To see where the transverse strain of HfSnO4 (P-42_1m) comes to 0.256 % within 0.050 %, I varied the strain along [110] under uniaxial stress and calculated each case with SevenNet-0 in SevenNet 0.13.0. Of all the settings, only -3, -1.5, +1.5 and +3 % are open to me for runs.

My first run, at +1.5 %, gave -0.224 %.

The value so far was too low. Since a crystal that is stretched in one direction usually shrinks across it, I knew which side to go to, and the next run at -1.5 % gave 0.246 %.

That falls within the tolerance, so I did not need further runs. It took two runs in all.